Worked example: choosing from crystals of space group Cc by band gap

Here we search 12 crystals of space group Cc for a band gap of 4.1 eV, allowing 0.2 eV either way. Every calculation is an r2SCAN run in VASP, made for one candidate before moving on. All geometries were taken from earlier relaxations with PBE. For every candidate the mean atomic mass is known beforehand, as listed here.

```
candidate  mean atomic mass (u)
In2PbO4                      72
HfSiN2O                      50
InP3O9                       27
BaSeS                        83
Au2PbS3                     116
BaLiB3S6                     34
SiGeN2O                      29
SnSiO4                       35
ZnCdHgTe3                   127
ReMoO5                       52
SrLiB3S6                     29
InAuSn3                     134
```

Among crystals of space group Cc, a higher mean atomic mass has mostly gone with a smaller band gap in earlier results, and this guides which candidate to try. We begin with SnSiO4, and its band gap is found to be 3.4 eV. That is too low, so we turn to a crystal with a lower mean atomic mass: InP3O9, whose mean atomic mass is 27 u. It gives 5.1 eV. A linear estimate from the last two results points to a mean atomic mass of roughly 32 u. Among those not yet tried, BaLiB3S6 lies nearest with 34 u, and we obtain 3.2 eV. To bring the value up, we move to SiGeN2O, whose mean atomic mass of 29 u is lower. Its result is 4.2 eV. This is the crystal that meets the target of 4.1 eV, and we stop after four runs.